We seek, among 9 films with (10-11) faces, one whose ionisation energy is 4.862 eV within 0.100 eV, calculating the ionisation energy of one candidate at a time with PBEsol in VASP. Values of band gap from earlier calculations are as follows.

| candidate | crystal structure | film | band gap (eV) |
|---|---|---|---|
| Ga2O3(10-11) | R-3c | 8.3 Å | 2.0 |
| MgZn2N2(10-11) | P-3m1 | 10.2 Å | 0.3 |
| Si6SO11(10-11) | – | 14 Å, S at the surface | 1.3 |
| Ge2Sn(10-11) | P-3m1 | 3.4 Å, H-capped | 0.7 |
| La2O3(10-11) | P-3m1 | 8.9 Å | 1.3 |
| SrCd2As2(10-11) | P-3m1 | 6.8 Å | 0.7 |
| SiGe3(10-11) | R-3m | 10.3 Å, H-capped | 0.8 |
| LuInO3(10-11) | R-3 | 9.2 Å | 1.7 |
| NaNbO3(10-11) | R-3 | 8.9 Å | 3.8 |

In earlier results for films with (10-11) faces, the ionisation energy is mostly higher where the band gap is larger. This is used to select among the candidates. Run 1, MgZn2N2(10-11): 3.841 eV. The result falls short of the target. Next: Ge2Sn(10-11), whose band gap is larger (0.7 eV). Result: 4.830 eV. This meets the target of 4.862 eV, so the search ends with this crystal.